## A search through crystals of two elements for a specific Debye temperature

The question is which of 10 crystals of two elements has a Debye temperature of 312.8 K, within 10.0 K. The Debye temperature is calculated with PBE+SOC in SIESTA, one candidate at a time. Earlier calculations give the following mean nearest-neighbour distances for the candidates:

| candidate | structure | mean nearest-neighbour distance (Å) |
|---|---|---|
| BaO | rock salt | 2.80 |
| BaSe | rock salt | 3.34 |
| InN | wurtzite | 2.20 |
| InN | zinc blende | 2.20 |
| MgTe | zinc blende | 2.83 |
| HfN | rock salt | 2.27 |
| CsF | zinc blende | 2.85 |
| MgS | zinc blende | 2.48 |
| ZrN | rock salt | 2.30 |
| BaS | rock salt | 3.22 |

Looking at earlier results for crystals of two elements, the ones with a larger mean nearest-neighbour distance mostly show a lower Debye temperature, so the mean nearest-neighbour distance serves as a guide in the choice.

First up is MgS, with a Debye temperature of 361.9 K.

That is too high, so the next candidate should have a larger mean nearest-neighbour distance: BaO, with 2.80 Å. It gives 308.4 K.

So this crystal is the one, found after two runs.